Using PBEsol in VASP 6.6.1, we look for the share of Ge replaced by Si that brings the lattice parameter c of SrEuGe4 (I-4m2) to 13.679 Å, within 0.030 Å. The runs can only be made at the following settings: 0, 25, 50, 75 and 100 %.

We start at 75 %. This gives 13.753 Å. That is too high. To find out which way to move, a second run at 100 % is needed. It gives 13.666 Å. That is close enough to 13.679 Å, and no further runs are needed. Between the runs, an interpolation gives about 96.3 % as the point where the value equals 13.679 Å exactly.